Using MACE with MACE-MPA-0, I determine at which biaxial strain in the (001) plane the mean nearest-neighbour distance of IrO2 (rutile) is 1.9897 Å, to within 0.0020 Å. My calculations are restricted to the settings -1.5, -0.75, 0, +0.75 and +1.5 %, so I cannot evaluate any value in between.

Run 1 is at 0 %. It gives 1.9823 Å. The result so far is too low. Since stretching a crystal usually moves its atoms apart, I move to +1.5 %, which gives 1.9993 Å. A straight line through the last two runs reaches the target at about +0.65 %. The nearest available setting is +0.75 %, which gives 1.9909 Å. This is within the tolerance, so I stop here.